Target effective electron mass within a set of crystals that contain indium

This report tracks a search among 11 crystals that contain indium for an effective electron mass of 0.20 mₑ within 0.01 mₑ, using LDA in FLEUR, one candidate per run. Structures come from an earlier relaxation with PBE. Earlier calculations have already provided the band gap of every candidate:

| candidate | structure | band gap (eV) |
|---|---|---|
| YInN2 | C2/m | 0.371 |
| ScInN2 | P3m1 | 1.339 |
| InTlTe2 | I4/mcm | 0.470 |
| ScAlInN3 | Imm2 | 1.760 |
| InBN2 | P3m1 | 0.823 |
| ScInN2 | P4/mmm | 0.318 |
| Al3InO6 | R3 | 3.398 |
| ScInN2 | P-3m1 | 0.590 |
| Y2ScInN4 | I-4m2 | 0.740 |
| GaInO3 | R3c | 1.351 |
| YIn2N3 | P-3m1 | 0.719 |

Among crystals that contain indium, a larger band gap has mostly gone with a larger effective electron mass in earlier results, and the choice follows this. Starting with ScInN2 (P4/mmm), we obtain an effective electron mass of 0.09 mₑ. Too low. We move to a larger band gap and take InBN2 (0.823 eV), which gives 0.18 mₑ. Below target. The next candidate, ScInN2 (P3m1), has a larger band gap of 1.339 eV and gives 0.20 mₑ. The target of 0.20 mₑ is met, and the search ends with this crystal.